## Adjusting strain along [001] under uniaxial stress to reach a set volume per atom for Si7Ge (Pm)

The aim is to find the strain along [001] under uniaxial stress at which the volume per atom of Si7Ge (Pm) comes to 20.454 Å³, within 0.020 Å³, using Tersoff calculations in LAMMPS 22 Jul 2025. Calculations can be carried out only at the following settings: -2.4, -1.2, 0, +1.2 and +2.4 %.

The first run, at 0 %, gives 20.334 Å³. Because stretching a crystal usually gives it more volume, a value that is too low indicates which side to search next. The choice is +1.2 %, giving 20.455 Å³. The search is complete, since this value is within the tolerance. By interpolation, the setting for exactly 20.454 Å³ is about +1.19 %.